**Identification of a crystal with a specified effective electron mass among crystals of four elements**

This section describes a search among 8 crystals of four elements for an effective electron mass of 0.484 mₑ, with a tolerance of 0.010 mₑ. Calculations are performed with PBEsol in GPAW, one candidate at a time. Earlier calculations provide the minimum direct gap for each candidate. These values are collected below.

```
candidate,minimum direct gap (eV)
SrAlGaSe4 (P4/nbm),2.0
Ti2SnPb3O9 (Cm),2.6
LaLuAl2O6 (Fm-3m),3.2
Mg2AlAgSe4 (I-42m),1.7
AlBAsN (P3m1),0.4
BaAg2GeS4 (I-42m),0.9
Cs2LiInCl4 (P4mm),3.2
ZrHf2Pb3O9 (Amm2),2.8
```

Among crystals of four elements, earlier results show that the effective electron mass is mostly larger where the minimum direct gap is larger. The candidates are chosen with this in mind.

A first calculation is made for Mg2AlAgSe4, yielding 0.158 mₑ.

This result is below the target, so a crystal with a larger minimum direct gap is taken next: ZrHf2Pb3O9, whose minimum direct gap is 2.8 eV. It gives 0.329 mₑ.

A larger minimum direct gap is sought in the next candidate because the last result lies below the target. This leads to LaLuAl2O6, with 3.2 eV, which gives 0.480 mₑ.

The target is thereby met within the tolerance, and this crystal is taken as the one looked for.